Using MACE-MPA-0 in MACE, we calculate the elastic constant C12 of 11 crystals of space group P3m1 that contain sulfur one by one until one comes within 0.6 GPa of 51.1 GPa. Earlier calculations give the mean nearest-neighbour distance for each candidate:

```
candidate   mean nearest-neighbour distance (Å)
Mg2HgSeS2                                 2.532
Zn2SnS3                                   2.414
Zn2Cd2TeS3                                2.471
MgPbS2                                    2.576
CdHg2S3                                   2.586
MgCuSeS                                   2.379
Zn5CdTeS5                                 2.407
Mg4TeSe2S                                 2.593
Mg3Cd3SeS5                                2.522
Cd6TeSe4S                                 2.687
Cu4Te2SeS                                 2.394
```

For crystals of space group P3m1 that contain sulfur, earlier results suggest that the mean nearest-neighbour distance and the elastic constant C12 tend to move in opposite directions: a larger mean nearest-neighbour distance mostly means a lower elastic constant C12. That guides which candidate to try.

The first candidate, Zn2SnS3, gives 45.0 GPa.

That is too low, so we pick a crystal with a smaller mean nearest-neighbour distance next: MgCuSeS, whose mean nearest-neighbour distance is 2.379 Å. It gives 51.2 GPa.

The result falls inside the tolerance, so this crystal is the one we were after.